The question is which of 8 crystals of two elements has an elastic constant C11 of 590.21 GPa, within 20.00 GPa. We calculate the elastic constant C11 with BLYP in VASP, one candidate at a time. For each candidate, the formation energy is known from previous calculations, as listed below.

| candidate | structure | formation energy (eV/atom) |
|---|---|---|
| MoB2 | P6/mmm | −0.16 |
| TiAl | P4/mmm | −0.41 |
| YSe | rock salt | −1.76 |
| NbAl | P4/mmm | −0.29 |
| LuB6 | Pm-3m | −0.31 |
| LaB6 | Pm-3m | −0.56 |
| WB2 | P6/mmm | 0.06 |
| YB6 | Pm-3m | −0.43 |

A useful guide comes from earlier results for crystals of two elements: where the formation energy is higher, the elastic constant C11 is mostly higher as well. We started with YB6, which gives 436.06 GPa. That is too low, so the next candidate should have a higher formation energy. We chose WB2, whose formation energy is 0.06 eV/atom, and it gives 577.44 GPa. That matches the target of 590.21 GPa within the tolerance, and the search ends after two runs.